**Finding the biaxial strain in the (001) plane that gives GaAl3N4 (Cm) a wanted volume per atom**

The task: find the biaxial strain in the (001) plane at which GaAl3N4 (Cm) has a volume per atom of 10.499 Å³, to within 0.010 Å³. Each run is a PET-OMAD-S calculation in UPET 0.3.1. Keep in mind that runs can be done at -1.5, -1, -0.5 and 0 % and nowhere in between.

We start at 0 % and get 10.700 Å³. The current value is too high. Since stretching a crystal usually gives it more volume, we choose -0.5 %, and the result is 10.632 Å³. A linear estimate from the last two runs points to about -1.48 %, so we run at -1.5 %, the closest setting, and get 10.493 Å³. This is within the tolerance, so the search stops here.